Selecting one of the crystals that contain zirconium by its density of states near the Fermi level

Among 10 crystals that contain zirconium, I searched for one whose density of states near the Fermi level equals 0.72 states/eV per atom to within 0.03 states/eV per atom, using PBE calculations in CP2K, one candidate at a time. Each candidate's volume per atom was already available from earlier calculations. I list them here.

| candidate | volume per atom (Å³) |
|---|---|
| ZrTaC2 (Pmmm) | 12.86 |
| Zr4Hf3Ge (Pmm2) | 22.13 |
| Zr3MoN2 (Imm2) | 15.40 |
| ZrVB2 (P4/mmm) | 12.34 |
| ScZrIr4 (F-43m) | 16.90 |
| ZrWC2 (P-6m2) | 11.74 |
| ZrHfCO (P4/mmm) | 12.38 |
| ZrZn2Al (P4/mmm) | 16.89 |
| ScZrCu2 (Pm) | 17.76 |
| ZrTa (P4/mmm) | 20.55 |

Among crystals that contain zirconium, a larger volume per atom has mostly gone with a higher density of states near the Fermi level in earlier results, and I chose candidates accordingly.

The density of states near the Fermi level of ScZrCu2, the first candidate, is 0.83 states/eV per atom.

Because this is too high, I picked ZrZn2Al next, with a smaller volume per atom (16.89 Å³). The calculation yields 0.33 states/eV per atom.

Linearly, the last two results suggest a volume per atom of roughly 17.57 Å³. The nearest remaining candidate, ScZrIr4 (16.90 Å³), gives 0.70 states/eV per atom.

That is within the tolerance of the target, and I stopped the search at this crystal.